### MgZnHgS3 (P3m1): volume per atom controlled by biaxial strain in the (0001) plane

Which biaxial strain in the (0001) plane gives MgZnHgS3 (P3m1) a volume per atom of 23.055 Å³, to within 0.030 Å³? MACE-MPA-0 runs in MACE settle this. The accessible settings are limited to -2.4, -1.6, -0.8 and 0 %.

Starting at 0 %, the result is 23.494 Å³. -0.8 % is chosen next, because the value is too high and stretching a crystal usually gives it more volume. It gives 23.264 Å³. Drawing a straight line through the last two results puts the target near -1.53 %. The run at -1.6 %, the nearest setting, gives 23.035 Å³. This matches the target of 23.055 Å³ within the tolerance, so the search ends after three runs.